Looking through crystals that contain selenium for the target minimum direct gap

We search 12 crystals that contain selenium for one with a minimum direct gap of 3.697 eV, give or take 0.080 eV, running PBE0@PBE in GPAW 26.7.0 for one candidate at a time. The structures come from an earlier relaxation with LDA, a different method from the one used here. Each candidate comes with a known mean atomic mass, as follows:

| candidate | structure | mean atomic mass (u) |
|---|---|---|
| Zn8SeS7 | P3m1 | 51.65 |
| ZnCd2Te2Se | Imm2 | 104.06 |
| YInAg2Se4 | I-4 | 91.92 |
| Ag2Se | Pn-3m | 98.24 |
| ZnSe | wurtzite | 72.18 |
| K2Se | antifluorite | 52.39 |
| Zn5CdHg2Se8 | Pm | 92.02 |
| CaSeS | Cc | 50.37 |
| NaAlSeS | R3m | 40.25 |
| Zn6Te3SeS2 | Cm | 76.51 |
| Zn2SeS | R3m | 60.45 |
| BeCdTeSe | Pmm2 | 82.00 |

Earlier results for crystals that contain selenium show that those with a higher mean atomic mass mostly have a smaller minimum direct gap. This guides the choice of candidates. First candidate: Zn2SeS. Its minimum direct gap comes out at 3.469 eV. Since the value is too low, we try Zn8SeS7, which has a lower mean atomic mass (51.65 u). Result: 3.662 eV. This crystal is the one the search looks for, so it stops here.